This search looks for a Grüneisen parameter of 1.12, within 0.05, among 13 crystals of space group P4/mmm that contain titanium, calculating one candidate at a time with PBEsol in VASP. Earlier calculations provide these bulk moduli for the candidates:

| candidate | bulk modulus (GPa) |
|---|---|
| TiRu6Mo | 298.2 |
| ZrTiN2 | 276.7 |
| Ti2RuMo | 209.6 |
| TiZnIr2 | 250.8 |
| TiTa3C4 | 325.6 |
| ScTiRu2 | 195.2 |
| Ti2CN | 285.7 |
| TiRu2Si | 264.1 |
| ZrTi | 103.7 |
| Ti2BeRu | 178.9 |
| TiInN2 | 215.4 |
| Ti2CuRu | 181.3 |
| HfTiH4 | 152.1 |

Among crystals of space group P4/mmm that contain titanium, earlier results link a higher bulk modulus to a larger Grüneisen parameter in most cases. The search uses this.

For TiRu6Mo, the first candidate, the Grüneisen parameter comes out as 2.47. A lower bulk modulus should lower the result, so ZrTi (103.7 GPa) follows and gives 1.14. This crystal fits the target, and no further candidates are needed.